The following question is considered: which of 13 crystals that contain indium has a mean nearest-neighbour distance of 1.918 Å, within 0.040 Å? The mean nearest-neighbour distance is obtained with RPBE in SIESTA, one candidate after another.

For all candidates the mean atomic mass is known in advance. The values are given in the following table.

```
candidate	mean atomic mass (u)
Ba3In2Sb4 (C2/m)	125
In4Sb3As (P-43m)	112
ScInO3 (R32)	42
MgAlInS4 (Imma)	42
In3Sb2P (I-4m2)	103
Al3InO6 (R3)	29
Sc3In2N5 (C2/m)	43
InCd3As2P (P-6m2)	90
In2PN (P3m1)	69
Ga6InSb7 (R3m)	99
AlInBi2 (Pmmm)	140
Ca2InAuO4 (P4/mmm)	57
GaIn2As2P (P3m1)	80
```

The selection makes use of the observation, from earlier results for crystals that contain indium, that a higher mean atomic mass is mostly accompanied by a larger mean nearest-neighbour distance.

A value of 2.749 Å results for Ga6InSb7, the first candidate.

This result is too high, so a crystal with a lower mean atomic mass is taken next: Al3InO6, with a mean atomic mass of 29 u. It gives 1.925 Å.

The target of 1.918 Å is met within the tolerance, and the search among the crystals ends here.